Question: at which strain along [11-20] under uniaxial stress does the band gap of AlBN2 (P3m1) reach 3.98 eV, within 0.02 eV? Answered by calculations with PBEsol in ABINIT. The calculations can be done at -3, -2, -1 and 0 % and at no other settings.

Initial setting -3 %. Result: 3.74 eV.
The starting setting was the end of the available range, and its value was too low. The search can move in one direction only. Next: -1 %, giving 3.93 eV.
Still short of the target. Next run further on, at 0 %: 4.01 eV.
The target 3.98 eV falls between the results of the neighbouring settings -1 % and 0 %. Neither is within tolerance. Best available: 0 %, 4.01 eV. By linear interpolation the target would be reached near -0.4 %.